Using HSE06@PBE in GPAW, we searched for the biaxial strain in the (010) plane that brings the minimum direct gap of Ge3Pb5O8 (Cm) to 1.705 eV, with a tolerance of 0.005 eV. All calculations start from structures that had previously been relaxed with rev-vdW-DF2. The calculations could only be carried out at -3, -2, -1 and 0 %, so the answer has to be read from these settings.

A first run at 0 % yielded 1.786 eV. Since the first result was too high and had come from a setting at the edge of the range, every remaining candidate lay on a single side of it. The search moved to -2 %, and this run gave 1.708 eV. Since this is within the tolerance, the search was complete.